InAgS2 (R-3m): setting the density by adjusting the pressure

To find the pressure at which InAgS2 (R-3m) has a density of 6.388 g/cm³ (within 0.050 g/cm³), I did a series of PBEsol runs with the unnamed code. I should mention that I'm limited to 0, 4, 8 and 16 GPa, and runs at any other setting aren't possible.

I started at 4 GPa, which gave 6.489 g/cm³. Because pressure raises the density, a value that is too high tells you which side of the range to search. I therefore went to 0 GPa and got 6.215 g/cm³. None of the available settings gets within the tolerance. The target of 6.388 g/cm³ sits between the results for 0 GPa and 4 GPa, adjacent settings, and the better of them is 4 GPa with 6.489 g/cm³. A linear interpolation suggests the target would be reached at about 2.5 GPa.